## Finding the share of N replaced by C that gives Hf4N3 (I4/mmm) the mean nearest-neighbour distance we want

This example shows how to search for the share of N replaced by C that brings the mean nearest-neighbour distance of Hf4N3 (I4/mmm) to 2.268 Å, within 0.002 Å. Each run is a PET-OMat-S calculation in UPET. Each calculation has to use one of the settings listed here: 0, 33.3, 66.7, 83.3 and 100 %.

We begin at 0 %, which gives 2.230 Å. As the first run was made at an end of the range and fell short, there is just one direction left to explore. Trying 66.7 % gives 2.259 Å. If we draw a straight line through the last two results, it meets the target at roughly 87 %. We therefore run at 83.3 %, the closest available setting, and get 2.269 Å. This is near enough to 2.268 Å, so we stop after three runs.